Here we have 10 films with (010) faces that contain germanium, and we want the one whose work function is 4.61 eV, give or take 0.04 eV. The work function of each candidate gets calculated with PBEsol in the unnamed plane-wave code, one after the other.

Here is the mean nearest-neighbour distance for every candidate, taken from earlier calculations:

| candidate | crystal structure | film | mean nearest-neighbour distance (Å) |
|---|---|---|---|
| Cu2GeSe2S(010) | Imm2 | 11.5 Å | 2.27 |
| Ni4SiGe(010) | – | 10 Å, Ge at the surface | 2.30 |
| PtIrSiGe(010) | Pmc2_1 | 18.2 Å | 2.42 |
| Ti2SiGe(010) | P2_1/m | 9.1 Å | 2.48 |
| Ti2PdSi2Ge(010) | – | 9 Å, Pd at the surface | 2.54 |
| PtGe(010) | – | 7 Å, Pt at the surface | 2.46 |
| La3Lu2Pt10Si5Ge5(010) | – | 11 Å, Lu at the surface | 2.56 |
| W3Si4Ge2(010) | C2/m | 4.6 Å | 2.52 |
| ZrPtGe2(010) | Pmn2_1 | 18.6 Å | 2.59 |
| LaPt2SiGe(010) | – | 11 Å, La at the surface | 2.57 |

So for films with (010) faces that contain germanium, earlier results say the mean nearest-neighbour distance and the work function mostly move in opposite directions. A larger mean nearest-neighbour distance tends to mean a smaller work function, and we pick on that basis. The first candidate is La3Lu2Pt10Si5Ge5(010), and it gives 4.49 eV. The result lies below the target. The next candidate therefore has a smaller mean nearest-neighbour distance, namely W3Si4Ge2(010) at 2.52 Å, and gives 4.61 eV. So this is the crystal we were looking for.